Using SevenNet-l3i5 in SevenNet 0.13.0, we calculate the bulk modulus of 13 crystals of space group I4/mmm, one at a time, until we find one at 276.75 GPa within 10.00 GPa. Here are the values of volume per atom for the candidates, known from earlier calculations.

\begin{tabular}{lr}
\hline
candidate & volume per atom (Å³) \\
\hline
Co4Cu3Ag & 12.303 \\
Cs2CdCl4 & 35.472 \\
Ti2N2O & 14.384 \\
Ag3W & 17.445 \\
CoIrRu2 & 13.444 \\
HfCr2CN2 & 10.257 \\
TiH2 & 7.176 \\
Ba2Sr2P2O & 28.787 \\
Ag2Sb2Te3Se & 27.608 \\
K2CaF4 & 19.311 \\
Mg4Sb2O & 19.473 \\
Mg2Al5 & 18.037 \\
BaVBi2 & 33.220 \\
\hline
\end{tabular}

Earlier results show that, for crystals of space group I4/mmm, the bulk modulus is mostly lower where the volume per atom is larger. This is the rule we use to pick candidates.

Our first calculation is for BaVBi2, with a result of 36.24 GPa.

That is too low, so next we take a crystal with a smaller volume per atom: HfCr2CN2, whose volume per atom is 10.257 Å³. It gives 274.10 GPa.

With that, this crystal meets the target of 276.75 GPa, and no further candidates need checking.